Biaxial strain in the (0001) plane needed for a chosen band gap in WMo3S8 (P-6m2)

Question: at which biaxial strain in the (0001) plane does the band gap of WMo3S8 (P-6m2) come to 1.27 eV, within 0.01 eV? I answer it with HSE06@PBE calculations in GPAW. Structural relaxation was done separately, with PBE+D3(BJ). Only -2, -1, 0, +1 and +2 % can be computed, so I stay with those.

Starting point 0 %. Result: 1.25 eV.

That is below the target. I cannot yet tell the direction, so I run +1 % as well. Result: 1.23 eV.

From a straight line through the last two runs: about -1.0 %. Next run at -1 %, the closest I can use. Result: 1.27 eV.

That meets the target of 1.27 eV, and I end the search.